To find the pressure at which SrNi2Ge2 (I4/mmm) has a lattice parameter a of 4.15 Å (within 0.01 Å), I did a series of SevenNet-0 runs with SevenNet 0.13.0. We can run at 0, 3, 6 and 9 GPa, but not at anything in between or beyond those.

A first calculation at 0 GPa came out at 4.20 Å. Because pressure usually shortens the lattice parameters, a value that is too high tells you which side of the range to search. I therefore went to 6 GPa and got 4.11 Å. Fitting a straight line to the last two runs points to about 3.3 GPa. The run at 3 GPa, as close to that as the settings allow, gave 4.16 Å. That falls within the tolerance, so no further runs were needed.